At which biaxial strain in the (001) plane does the density of SiGe2SnO8 (P-1) come to 5.98 g/cm³? The tolerance is 0.01 g/cm³. Runs are done with rigid-ion Morse in LAMMPS. The available settings are -1, 0, +1 and +2 %. No others can be run.

Starting point: +2 %. Result: 5.83 g/cm³.

The value so far is too low. It is known that stretching a crystal usually lowers its density. So the next setting is 0 %. It gives 5.98 g/cm³.

This lies within the tolerance. The search ends.